I looked for the biaxial strain in the (001) plane that gives ZrTiNbN3 (I4mm) a volume per atom of 11.141 Å³, allowing 0.020 Å³ either way. The calculations use PET-OMat-S in UPET 0.3.1. The available runs cover -1, -0.5, 0, +0.5 and +1 % and nothing in between.

I start at −0.5 % and get 10.987 Å³. At this point the value was too low, and it is known that stretching a crystal usually gives it more volume. Following that, I tried 0 %, which gave 11.059 Å³.

Drawing a straight line through the last two results puts the target at about +0.57 %. At +0.5 %, the nearest setting I can use, the result is 11.143 Å³. This lies close enough to the target of 11.141 Å³, and I stopped after three runs.